Using PBE0@PBE in GPAW 26.7.0, I compute the minimum direct gap of one candidate after another among 15 crystals that contain silver until one is at 2.760 eV to within 0.100 eV. I used structures relaxed beforehand with r2SCAN. The mean atomic mass is already known for every candidate and is listed below.

| candidate | structure | mean atomic mass (u) |
|---|---|---|
| GaAgSeS | I2_12_12_1 | 72 |
| AgHgAsTe3 | Cc | 128 |
| AgReO4 | I4_1/a | 60 |
| AgGaS2 | I-42d | 60 |
| AlAgSeS | Cc | 61 |
| Cs2YAgCl6 | Fm-3m | 68 |
| AgBiI4 | Imma | 137 |
| AgNO3 | R-3c | 34 |
| KInAg2F6 | Fm-3m | 48 |
| ZnAg2SnS4 | I-42m | 66 |
| Rb2InAgCl6 | Fm-3m | 61 |
| Na3Ag3As2 | R-3m | 68 |
| K3Ag3As2 | R-3m | 74 |
| InAgW2O8 | P2/c | 60 |
| Rb3Ag3As2 | R-3m | 91 |

Among crystals that contain silver, a higher mean atomic mass has mostly gone with a smaller minimum direct gap in earlier results, so I let that guide the choice.

For InAgW2O8, the first candidate, the result is 4.750 eV. Too high. I moved to Rb3Ag3As2, whose mean atomic mass is higher (91 u), and got 2.754 eV. That matches 2.760 eV within tolerance, so I have my crystal.